The question is which of 8 crystals with the zinc-blende structure that contain nitrogen has a shear modulus of 34 GPa, within 3 GPa. The shear modulus is calculated with PET-OMat-S in UPET 0.3.1, one candidate at a time.

The candidates and their formation energy, as known from earlier calculations, are set out below.

```
candidate  formation energy (eV/atom)
AlN                             −1.45
CoN                              0.05
FeN                             −0.21
GaN                             −0.52
TiN                             −1.49
InN                              0.04
NiN                              0.38
ScN                             −1.67
```

The choice was guided by earlier results for crystals with the zinc-blende structure that contain nitrogen, in which a higher formation energy usually accompanied a lower shear modulus.

The first candidate is GaN, whose shear modulus comes out as 106 GPa. Since the value exceeds the target, the next candidate is NiN, whose formation energy is higher at 0.38 eV/atom. Its result is 18 GPa. From the last two results, a linear estimate points to a formation energy of about 0.22 eV/atom. Among the crystals not yet calculated, CoN lies nearest, at 0.05 eV/atom, and gives 33 GPa. Its result meets the target of 34 GPa within the tolerance, which identifies it as the crystal sought.